Adjustment of biaxial strain in the (10-10) plane to a target density in AlN (wurtzite)

Calculations with LDA, carried out in VASP, are used to find the biaxial strain in the (10-10) plane at which AlN (wurtzite) has a density of 3.281 g/cm³, to within 0.005 g/cm³. At settings other than -0.8, 0, +0.8 and +1.6 %, no runs could be done.

A first run is made at 0 %. It gives 3.313 g/cm³.
The current result is too high, and stretching a crystal usually lowers its density. This fixes the side on which the next setting is chosen. At +1.6 % the calculation gives 3.242 g/cm³.
By a linear estimate based on the last two runs, the target lies at about +0.72 %. The next run is therefore at +0.8 %, with the result 3.278 g/cm³.
This lies within the tolerance, and the search ends after three runs.